We look for the biaxial strain in the (001) plane that brings the band gap of GeO2 (P4_2/mnm) to 1.43 eV, within 0.02 eV, using PBEsol calculations in VASP. Runs are possible only at the following settings: -1.6, -0.8, 0, +0.8 and +1.6 %.

At +0.8 % the first run gives 1.49 eV. This is too high, and one run does not show which way to go. A second run at +1.6 % gives 1.43 eV. This matches the target of 1.43 eV within the tolerance, so the search ends after two runs.